Aim: find which of 12 crystals of space group Imm2 has a Young's modulus of 93.15 GPa, within 3.00 GPa. The Young's modulus is calculated with LDA in CP2K, one candidate at a time. Known values of volume per atom from earlier calculations are given in the table for each candidate.

| candidate | volume per atom (Å³) |
|---|---|
| Al3P2N | 16.1 |
| Al3As2P | 21.5 |
| Si5C | 15.8 |
| Al2GaSb2As | 26.1 |
| In3As2P | 26.7 |
| Si2Ge2PbC | 18.9 |
| Mg3Se2S | 24.7 |
| Si3Ge5Sn2 | 23.0 |
| Al2InAs3 | 23.9 |
| Si5Sn | 21.4 |
| Al4GaP5 | 20.0 |
| Si5Ge | 19.9 |

Earlier data on crystals of space group Imm2: volume per atom and Young's modulus mostly move in opposite directions. So a larger volume per atom points to a lower Young's modulus. This guides the selection. First candidate: Si5Ge. Its Young's modulus comes out at 157.74 GPa. Too high. So the next candidate has a larger volume per atom. This is Mg3Se2S, at 24.7 Å³. Result: 47.22 GPa. A straight line through the last two results puts the target at a volume per atom of about 22.7 Å³. Of the candidates left, Si3Ge5Sn2 comes nearest with 23.0 Å³, and it gives 123.86 GPa. A straight line through the last two results puts the target at a volume per atom of about 23.7 Å³. Closest among those left is Al2InAs3 (23.9 Å³), which gives 95.03 GPa. The run for Al2InAs3 gives 95.03 GPa. The target is met. Total: four runs.